The electron affinity of InN (wurtzite) depends on the thickness of a film with (11-20) faces. Target: 4.88 eV, tolerance 0.03 eV. Each run is a PBEsol calculation in SIESTA 5.4.2. Runs are possible at 3.6, 5.4, 7.2 and 9 Å only.

Run 1 at 7.2 Å gives 4.75 eV. Below target. We try 9 Å to learn which way to move. It gives 4.89 eV. The result is close enough to 4.88 eV. The search ends here, after two runs.